## A target formation energy among crystals that contain aluminium

Question: which of 12 crystals that contain aluminium has a formation energy of -0.3311 eV/atom, within 0.0400 eV/atom? The formation energy is calculated with PET-OMat-S+D3(BJ) in UPET 0.3.1, one candidate at a time. Table: volume per atom for each candidate, from earlier calculations.

\begin{tabular}{lrr}
\hline
candidate & structure & volume per atom (Å³) \\
\hline
AlGaIn4Se3S3 & Cm & 23.85 \\
AlBP2 & P3m1 & 15.60 \\
Al6GaSbAs6 & R3m & 23.63 \\
AlGa2As2P & Imm2 & 21.93 \\
ScAl2InN4 & P3m1 & 12.65 \\
Ga3AlN4 & P3m1 & 11.23 \\
ScAl2GaP4 & Pm & 21.40 \\
ScAlGaN3 & P3m1 & 9.67 \\
YSc2Al3N6 & Cm & 10.48 \\
AlGa2InS6 & R3 & 18.76 \\
Al3Tl3Sb2AsP3 & P31m & 27.08 \\
Al3SbAsP & Cm & 23.76 \\
\hline
\end{tabular}

The choice uses a trend from earlier results for crystals that contain aluminium: where the volume per atom is larger, the formation energy is mostly higher.

First candidate: ScAlGaN3, with -1.1883 eV/atom.

The result is below the target. A larger volume per atom is needed, so AlGa2As2P (21.93 Å³) comes next and gives -0.3731 eV/atom.

The last two results give a linear estimate of about 22.56 Å³ for the volume per atom. Among the rest, Al6GaSbAs6 (23.63 Å³) is nearest. It gives -0.3287 eV/atom.

That is the crystal we were looking for, found after three runs.